Using optB88-vdW in SIESTA 5.4.2, I calculated the minimum direct gap for one candidate at a time, to find which of 11 crystals of space group P3m1 reaches 0.28 eV within 0.05 eV.

Earlier calculations provide the volume per atom for all of the candidates, which I list here.

```
candidate,volume per atom (Å³)
GaB2As3,17.46
Al2GaAsP2,22.17
Al4Te2SeS,27.97
HfSeS,23.97
Mg3HgSeS3,25.10
YScAlN3,11.61
GaIn3Te2S2,30.85
ZrHfSeS3,23.12
Zn2Cd3HgSe6,27.90
MgZn3O4,12.21
ZnBeSe2,20.47
```

In earlier results for crystals of space group P3m1, the volumes per atom and minimum direct gaps mostly move in opposite directions, a larger volume per atom going with a smaller minimum direct gap. I used this when choosing among the candidates.

Starting with MgZn3O4, I obtained a minimum direct gap of 1.39 eV. Since this exceeds the target, I turned to a crystal with a larger volume per atom, namely ZrHfSeS3 (23.12 Å³), and obtained 1.22 eV. To bring the value down, the next crystal needed a larger volume per atom. I took GaIn3Te2S2, with 30.85 Å³, and the result was 0.26 eV. That result identifies the crystal I was looking for, and no further candidates were examined.